This section identifies which of 14 crystals with the wurtzite structure has an effective electron mass of 0.141 mₑ, within 0.010 mₑ. The effective electron mass is calculated for one candidate at a time with PBE in FLEUR MaX-R8.1. Before these calculations, the structures had been relaxed using PBEsol. The table below lists the band gap of each candidate, taken from earlier calculations.

| candidate | band gap (eV) |
|---|---|
| ZnO | 0.8 |
| InP | 0.8 |
| BP | 1.0 |
| AlN | 4.2 |
| AlSb | 1.0 |
| SiC | 2.3 |
| AlP | 1.9 |
| GaP | 1.4 |
| LiI | 4.5 |
| GaN | 1.9 |
| ZnSe | 1.4 |
| BAs | 1.1 |
| BN | 5.2 |
| ZnS | 2.3 |

For crystals with the wurtzite structure, previous results show a larger effective electron mass in most cases where the band gap is larger. This relation directs the search.

For the first candidate, BP, the calculation gives 0.349 mₑ. As the result exceeds the target, the next candidate has a smaller band gap. This is ZnO, at 0.8 eV, which gives 0.148 mₑ. This crystal is therefore the one sought, and the search ends.